### Control of the density of NbW2C2N (P3m1) through the biaxial strain in the (0001) plane

The question here is at which biaxial strain in the (0001) plane the density of NbW2C2N (P3m1) reaches 12.929 g/cm³, within 0.030 g/cm³. I answered it with LDA calculations in VASP. Only a fixed set of settings could be run, namely 0, +1, +2 and +3 %.

I began at 0 %, which gave 13.354 g/cm³.

It is known that stretching a crystal usually lowers its density. Because the current value was too high, this pointed to +2 % as the next setting, and the run there gave 12.934 g/cm³.

This is within the tolerance, so the search ended there after two runs.